Which of the point defects in crystals that contain selenium has the wanted change in volume per atom

We search 10 point defects in crystals that contain selenium for a change in volume per atom of 1.236 %, with a tolerance of 0.080 %. Candidates are calculated one by one using rVV10 in the unnamed code. The following table gives the distance to the site's neighbours of the candidates, taken from earlier calculations.

| candidate | crystal structure | defect | mean distance to neighbours (Å) |
|---|---|---|---|
| Zr2Sn2SeS7 | P3m1 | 14.3% Br | 2.83 |
| Ga8Se5S3 | P3m1 | Sn-doped, cell of 48 atoms | 2.70 |
| Ge8Se7S | Pm | 12.5% Ga | 2.62 |
| WSe2 | P6_3/mmc | Ce-doped, cell of 24 atoms | 2.77 |
| SnSe2 | CdI2 type | Lu-doped, cell of 27 atoms | 2.83 |
| TiMoSe2S2 | P3m1 | P-doped, cell of 24 atoms | 2.42 |
| Ga3InTeSe3 | P3m1 | Cl-doped, cell of 32 atoms | 2.66 |
| ZrSn3Se8 | P2/m | Al-doped, cell of 36 atoms | 2.64 |
| HfSe2 | CdI2 type | Pb-doped, cell of 27 atoms | 2.91 |
| AlSe | P6_3mc | Br-doped, cell of 48 atoms | 2.70 |

Earlier results for point defects in crystals that contain selenium suggest a rule. Those with a larger distance to the site's neighbours mostly show a larger change in volume per atom, and this steers the choice.

The search begins with Ge8Se7S with 12.5% Ga, which gives -0.661 %.

We need a higher value and therefore a larger distance to the site's neighbours. The next candidate, Zr2Sn2SeS7 with 14.3% Br (2.83 Å), yields 1.197 %.

With this result the target of 1.236 % is met, and the search among the crystals is complete.